# Screening crystals of space group P4/mmm that contain oxygen for a target longitudinal speed of sound

Goal: find one of 13 crystals of space group P4/mmm that contain oxygen with a longitudinal speed of sound of 7.3 km/s, within 0.1 km/s. Candidates are calculated one by one with MACE-MPA-0 in MACE 0.3.16.

Candidates and their known mean atomic mass:

\begin{tabular}{lr}
\hline
candidate & mean atomic mass (u) \\
\hline
NaTi2BiO6 & 42.37 \\
LaAl2SbO6 & 41.06 \\
Ba2TaAsO6 & 62.65 \\
TiSnPb2O6 & 67.70 \\
BaHf2SnO6 & 70.90 \\
KLaTi2O6 & 36.97 \\
BaTiAl2O6 & 33.52 \\
Ba2ScTaO6 & 59.66 \\
BaNbPO2 & 58.64 \\
La2AlFeO6 & 45.66 \\
Sr2TaRuO6 & 55.33 \\
BaTiSO2 & 49.85 \\
NaLaHf2O6 & 61.49 \\
\hline
\end{tabular}

Among crystals of space group P4/mmm that contain oxygen, a higher mean atomic mass mostly goes with a lower longitudinal speed of sound. Earlier results show this, and the search uses it.

First we calculate NaLaHf2O6. The longitudinal speed of sound is 6.2 km/s.

Too low. We pick a candidate with a lower mean atomic mass, La2AlFeO6 (45.66 u). The result is 7.0 km/s.

A linear estimate from the last two results gives a mean atomic mass of about 39.72 u. The closest remaining candidate is LaAl2SbO6, at 41.06 u. The result is 7.2 km/s.

This crystal is the match. The search took three runs.